# Selection of a crystal from crystals of two elements by its Debye temperature

The question is which of 12 crystals of two elements has a Debye temperature of 325.7 K, within 20.0 K. The Debye temperature is calculated with rVV10 in VASP, one candidate at a time.

For each candidate, the mean nearest-neighbour distance was calculated earlier. The table below collects these values.

| candidate | mean nearest-neighbour distance (Å) |
|---|---|
| InAg3 (Cu3Au type) | 3.02 |
| ThN (rock salt) | 2.61 |
| ZrTe2 (Pa-3) | 2.96 |
| ZrC (rock salt) | 2.37 |
| HfO2 (I4_1/amd) | 2.07 |
| TaC (rock salt) | 2.26 |
| VC (rock salt) | 2.09 |
| GeSe (rock salt) | 2.87 |
| GeSe (NiAs type) | 2.90 |
| LaN (rock salt) | 2.67 |
| La3In (Cu3Au type) | 3.62 |
| PdSe2 (Pa-3) | 2.53 |

Earlier results for crystals of two elements show a trend. Those with a larger mean nearest-neighbour distance mostly have a lower Debye temperature. This guides the choice of candidates.

1. Run 1: ThN. Result: 349.4 K.
2. The last result is too high. A crystal with a larger mean nearest-neighbour distance is next. This is LaN, with a mean nearest-neighbour distance of 2.67 Å. It gives 396.9 K.
3. Against expectation, LaN moved the result away from the target. The mean nearest-neighbour distance does not explain everything. Since the value is too high, GeSe (rock salt) follows. Its mean nearest-neighbour distance of 2.87 Å is larger. The calculation gives 320.0 K.

Its value meets the target of 325.7 K within the tolerance. The search stops with this crystal.